**Looking through films that contain molybdenum for a given surface energy**

Our task is to find, among 9 films that contain molybdenum, a crystal with a surface energy of 2.298 J/m², within 0.030 J/m². Each candidate gets its own PET-OMat-S calculation in UPET 0.3.1.

The table below collects the mean nearest-neighbour distance of each candidate, as earlier calculations give it.

```
candidate        crystal structure    film  mean nearest-neighbour distance (Å)
CrMo2(110)                  I4/mmm   8.7 Å                                2.520
IrMo(110)                     Pmma   4.7 Å                                2.577
MoP(11-20)                 WC type   9.6 Å                                2.421
CdMoSnO6(11-20)               P312   5.3 Å                                1.894
Nb2WMo3(010)                  Cmm2   6.8 Å                                2.713
AlWMo(100)                    I4mm   8.1 Å                                2.649
WMoC2(10-10)                 P-3m1   7.6 Å                                2.134
TiMo6(110)                    C2/m   8.6 Å                                2.583
TiMo4(110)                    I4/m  15.0 Å                                2.639
```

Among films that contain molybdenum, a larger mean nearest-neighbour distance mostly goes with a higher surface energy, judging by earlier results. That guides our choice here.

The first candidate is CrMo2(110), which gives 2.756 J/m².

That is too high, so we pick a crystal with a smaller mean nearest-neighbour distance: MoP(11-20), at 2.421 Å, which gives 2.288 J/m².

So this is the crystal we are looking for, and we stop after two runs.